# Finding the pressure at which ZrTaPb2O6 (P4/mmm) reaches a target volume per atom

For ZrTaPb2O6 (P4/mmm), which pressure brings the volume per atom to 14.248 Å³, within 0.040 Å³? We calculate it with optB88-vdW, using CP2K 2026.2. The settings we can actually compute are 0, 4, 8 and 12 GPa, and no others.

We start at 12 GPa and get 13.376 Å³. The value so far is too low. Since pressure lowers the volume per atom, the next setting to try is 4 GPa, and it gives 13.913 Å³. The linear estimate from the last two runs is about -1.0 GPa. The nearest setting we can use is 0 GPa: 14.229 Å³. That is within the tolerance, so the search stops here.

All the runs so far appear below, from first to last.

| pressure (GPa) | volume per atom (Å³) |
|---|---|
| 12 | 13.376 |
| 4 | 13.913 |
| 0 | 14.229 |